Which strain along [1-100] under uniaxial stress gives Te (P3_121) a density of 6.60 g/cm³? We accept any result within 0.01 g/cm³. To find out, we run LDA calculations in CP2K. Only the following settings can be chosen for a run: -1.2, 0, +1.2 and +2.4 %.

At -1.2 %, the first calculation yields 6.63 g/cm³. The current value is too high. Here the physics helps, since stretching a crystal usually lowers its density. The next setting is therefore +1.2 %. It gives 6.56 g/cm³. The last two runs define a straight line. That line hits the target near -0.2 %. We run at 0 %, the nearest setting, and obtain 6.60 g/cm³. This is within the tolerance. So the search stops here.